Which of these 11 crystals of space group P1 reaches a band gap of 1.485 eV, within 0.100 eV? We find out by running LDA in Quantum ESPRESSO 7.5 on one candidate after another.

From earlier calculations we already know the formation energy of each candidate:

| candidate | formation energy (eV/atom) |
|---|---|
| Li4SiGe3O10 | -2.34 |
| Li4Si3GeO10 | -2.75 |
| Te5Se | 0.00 |
| ScAl6Ga3In2P12 | -0.48 |
| Zn4SiGe3N8 | -0.66 |
| ScAlGa2In2N6 | -0.92 |
| Si5C7 | 0.68 |
| Sc2CdS4 | -1.39 |
| Cs8Mg4SbAs3I4 | -0.95 |
| ZrHfW2O10 | -2.98 |
| TaGaO4 | -2.66 |

Earlier results for crystals of space group P1 show that those with a higher formation energy mostly have a smaller band gap. We use this to guide the choice.

The first candidate, Zn4SiGe3N8, comes out at 2.458 eV. The value is too high. Going to a higher formation energy, the next candidate is Te5Se at 0.00 eV/atom, giving 0.000 eV. By a linear estimate, the target should sit at a formation energy near -0.40 eV/atom. So we try ScAl6Ga3In2P12, whose formation energy of -0.48 eV/atom is closest, and obtain 1.428 eV. Close enough to 1.485 eV. This crystal is the one we were after.